# Setting the biaxial strain in the (001) plane to hit a target density for SmPtSi3 (I4mm)

The question was which biaxial strain in the (001) plane brings the density of SmPtSi3 (I4mm) to 7.96 g/cm³, give or take 0.01 g/cm³. I answered it with PBE runs in VASP 6.6.1. The calculations can only be done at -1.5, -1, -0.5 and 0 %, so those are the values to pick from.

The starting point was 0 %, which gave 7.91 g/cm³.

The value so far is too low. We know that stretching a crystal usually lowers its density. So I tried -0.5 % next. It gives 7.96 g/cm³.

This lies within the tolerance of the target. The search took two runs.